## Dependence of the lattice parameter c of AgPN2 (I-42d) on pressure

A target lattice parameter c of 7.464 Å, with a tolerance of 0.008 Å, is set for AgPN2 (I-42d). The required pressure is located by calculations with MS0 in VASP 6.6.1. Only the settings 0, 4, 8, 12 and 16 GPa are available for runs.

A first run is made at 12 GPa and gives 7.337 Å.

The value obtained so far is too low. Since pressure usually shortens the lattice parameters, 8 GPa was run next, and 7.377 Å was obtained.

A straight-line estimate through the last two points gives about -0.7 GPa. The nearest available setting is 0 GPa, and it yields 7.463 Å.

The result is close enough to 7.464 Å, so the search is ended. In total, three runs were made.